Which pressure gives TlSnF3 (cubic perovskite) the wanted volume per atom

Question: at which pressure does the volume per atom of TlSnF3 (cubic perovskite) reach 19.7 Å³, within 0.1 Å³? Answered by calculations with PBE in VASP 6.6.1. The calculations can be done at 0, 1.5, 3 and 4.5 GPa and at no other settings.

Initial setting 0 GPa. Result: 20.9 Å³. Value too high at this point. Because pressure lowers the volume per atom, the correction points toward 1.5 GPa. Run at 1.5 GPa: 20.3 Å³. Straight-line estimate: 3.0 GPa. Next run at the nearest available setting, 3 GPa. Result 19.7 Å³. The target was 19.7 Å³, and this result is within tolerance. Done.